Finding the biaxial strain in the (0001) plane that gives SiC (R3m) the wanted volume per atom

To find out at which biaxial strain in the (0001) plane the volume per atom of SiC (R3m) equals 10.47 Å³ within 0.03 Å³, a series of PBEsol runs was made in the unnamed plane-wave code. Keep in mind that results exist only at -1.6, -0.8, 0, +0.8 and +1.6 %.

At +1.6 %, the first result is 10.63 Å³.

The value so far is too high. Since stretching a crystal usually gives it more volume, the next setting to try is 0 %, which gives 10.33 Å³.

The last two points, joined by a straight line, hit the target at about +0.75 %. At +0.8 %, the nearest setting on offer, the result is 10.48 Å³.

That result is within the tolerance, which ends the search.